Calculations with mBJ in VASP are used to find the biaxial strain in the (0001) plane for which MgZnO2 (R-3m) attains a minimum direct gap of 3.838 eV, to within 0.010 eV. The crystal structures had previously been relaxed with PBE. The settings considered here are restricted to -2, -1, 0, +1 and +2 %.

At +1 %, a value of 3.866 eV is obtained. As the value lies above the target and one run alone does not indicate the trend, 0 % is tried next, giving 3.924 eV.

The last step went in the wrong direction, so +2 %, on the other side, is tried next. It gives 3.813 eV. No setting was found that meets the target. The results for +1 % and +2 %, which are adjacent, enclose 3.838 eV, yet both lie outside the tolerance. The nearest value, 3.813 eV, is obtained with +2 %, and a straight line between the two results reaches the target at roughly +1.5 %.

A complete list of the runs, arranged chronologically, is given in the following table.

| strain (%) | minimum direct gap (eV) |
|---|---|
| 1 | 3.866 |
| 0 | 3.924 |
| 2 | 3.813 |